Search over strain along [100] under uniaxial stress for the target minimum direct gap of RbTlBi2O4 (C2)

The goal is the strain along [100] under uniaxial stress that brings the minimum direct gap of RbTlBi2O4 (C2) to 3.258 eV, with a tolerance of 0.005 eV. The runs use HSE06@PBE in GPAW 26.7.0. A relaxation with PBE precedes these calculations and supplies the crystal structures. We can run calculations only at -2, -1, 0, +1 and +2 %.

Starting at 0 %, the calculation gives 3.237 eV.

This is too low, and one run does not show which way to move, so the second run goes to -2 %. It gives 3.283 eV.

From a linear estimate on the last two points, the target lies at about -0.9 %. The run at the nearest setting, -1 %, gives 3.259 eV.

This value falls within the tolerance, and the search concludes.